**A worked example: setting the volume per atom of Pd2SiGe (Pmn2_1) through the share of Pd replaced by Pt**

Our question concerns Pd2SiGe (Pmn2_1): for which share of Pd replaced by Pt is its volume per atom equal to 15.58 Å³, within a tolerance of 0.02 Å³? We answer it by calculation, using UPET 0.3.1 with PET-MAD-S 1.6. In the present case, a calculation can be run at 0, 25, 50, 75 and 100 % only.

We begin at 75 % and obtain 15.73 Å³. This is too high. Since a single run does not tell us in which direction to go, we make a second run at 25 %, which gives 15.57 Å³. This is within the tolerance of the target, so the search ends here after two runs. If we interpolate between the results, we find that exactly 15.58 Å³ would be obtained at approximately 28.1 %.